PET-OMAD-S calculations in UPET are used to identify, among 14 crystals that contain lanthanum, a crystal whose shear modulus equals 64 GPa within 2 GPa. One candidate is calculated at a time. Below, the candidates are given with the volume per atom known from earlier calculations.

```
candidate            volume per atom (Å³)
CaLi4LaGe4 (C2/m)                  19.766
La2SiGe (Amm2)                     25.661
La3Lu4ScS12 (Pm)                   22.904
La2AsP (P4/mmm)                    28.065
LaGa2N3 (P-3m1)                    11.922
La4Te3S (Pm-3m)                    30.512
La2ZnNiSe6 (R-3)                   21.765
LaRu2Si2 (I4/mmm)                  17.380
La3Mo2N3O4 (Immm)                  13.451
LaNi2 (cubic Laves)                15.774
La3C2I (P-3m1)                     24.325
LaIn3 (Cu3Au type)                 25.977
LaCu2Si2 (Fmmm)                    16.516
LiLaGeP2 (Pmmm)                    18.687
```

Candidates are selected on the basis that, for crystals that contain lanthanum, earlier results mostly link a larger volume per atom with a lower shear modulus.

1. The search begins with LaGa2N3, for which a shear modulus of 90 GPa is calculated.
2. Since this result is too high, a crystal with a larger volume per atom is selected next: LaRu2Si2, with 17.380 Å³, which gives 65 GPa.

This crystal is therefore the one sought, and the search was ended after two runs.